# Control of effective electron mass in CsCl (CsCl type) by share of Cl replaced by Br

The task is to determine the share of Cl replaced by Br at which the effective electron mass of CsCl (CsCl type) reaches 0.433 mₑ, within 0.006 mₑ. This is addressed by calculations with revPBE in PySCF 2.15.1. Prior to these calculations, all structures were relaxed with PBEsol. Only the following settings can be evaluated: 0, 25, 50, 75 and 100 %.

A first calculation at 25 % yields 0.365 mₑ. Since the result falls short of the target and the direction is not yet known, a further run is made at 50 %, giving 0.333 mₑ.

The last step went in the wrong direction, so the next run is made at 0 %, on the other side. It gives 0.435 mₑ. This meets the tolerance, and the search is complete after three runs. Interpolated between the runs, the setting for exactly 0.433 mₑ is about 0.7 %.